A value of the pressure is sought for which CaInH2N (P-6m2) has a mean nearest-neighbour distance of 2.162 Å, within 0.002 Å. The mean nearest-neighbour distance is calculated with rev-vdW-DF2 using Quantum ESPRESSO. Only the settings 0, 1, 2 and 3 GPa can be used for runs.

The initial run is carried out at 0 GPa and gives 2.200 Å. Because pressure usually brings the atoms closer together, a value that is too high indicates on which side the search should continue. Accordingly, 1 GPa is tried next, and 2.187 Å is obtained. A linear estimate from the last two results places the target near 2.9 GPa. The closest setting available is 3 GPa, which yields 2.163 Å. With this result inside the tolerance, the search is complete after three runs.

The calculations referred to above are collected in the table that follows, listed in sequence.

```
pressure (GPa)  mean nearest-neighbour distance (Å)
0                                             2.200
1                                             2.187
3                                             2.163
```